This section searches 11 crystals that contain scandium for a transverse speed of sound of 2.78 km/s, with a tolerance of 0.08 km/s. We compute the transverse speed of sound of one candidate after another with SevenNet-l3i5 in SevenNet. Each candidate comes with a known mean atomic mass, listed here.

| candidate | structure | mean atomic mass (u) |
|---|---|---|
| Y6ScAlN8 | C2/m | 44.8 |
| La3ScO | Pm-3m | 95.5 |
| ScGaN2 | P3m1 | 35.7 |
| ScTaInC | P3m1 | 88.2 |
| ScAl5N6 | R3 | 22.0 |
| MgScInC | P-6m2 | 49.0 |
| ScTiRuBiO6 | R3 | 49.9 |
| YScGaN3 | Cm | 40.9 |
| CuScO2 | R-3m | 35.1 |
| LuScF6 | P2/m | 41.7 |
| ScGaSiGeO7 | P1 | 29.8 |

The choice of the next candidate follows a trend seen in earlier results for crystals that contain scandium: a higher mean atomic mass mostly comes with a lower transverse speed of sound.

1. We begin with ScTiRuBiO6, which gives 2.16 km/s.
2. This result is too low, so we turn to a crystal with a lower mean atomic mass: ScGaN2, whose mean atomic mass is 35.7 u. It gives 3.35 km/s.
3. A linear estimate from the last two results places the target near a mean atomic mass of 42.5 u. We take LuScF6, the closest of those left at 41.7 u, and obtain 2.81 km/s.

Here the result agrees with the target of 2.78 km/s, which identifies this crystal as the one sought.